This section looks among 10 crystals of space group I-42m for one whose mean nearest-neighbour distance lies within 0.030 Å of 2.617 Å. Each candidate was calculated in turn with SevenNet-l3i5 in SevenNet.

Below, each candidate is listed with its mean atomic mass, which is already known.

```
candidate   mean atomic mass (u)
SrTiAl2O6                  28.54
GaCuHg2S4                  82.84
LaSc2BiO6                  53.38
SrFePb2S6                  75.02
TiCu2HgS4                  62.97
LiScZr2O6                  33.03
BaTiAl2O6                  33.52
CaTiAl2O6                  23.79
KNa2SbS4                   41.88
ZnCu2GeTe4                 96.94
```

Earlier results show a tendency among crystals of space group I-42m: a higher mean atomic mass mostly goes with a larger mean nearest-neighbour distance. This served as a guide for the choice.

A first calculation for SrFePb2S6 gave 2.508 Å.

With the result too low, a higher mean atomic mass was called for, and GaCuHg2S4 (82.84 u) came next, giving 2.400 Å.

Against expectation, GaCuHg2S4 moved the value away from the target, and the mean atomic mass is therefore not the whole story. As the result was below the target, the next candidate needed a higher mean atomic mass. ZnCu2GeTe4, with 96.94 u, gave 2.602 Å.

With this result inside the tolerance, this crystal is the one sought, found after three runs.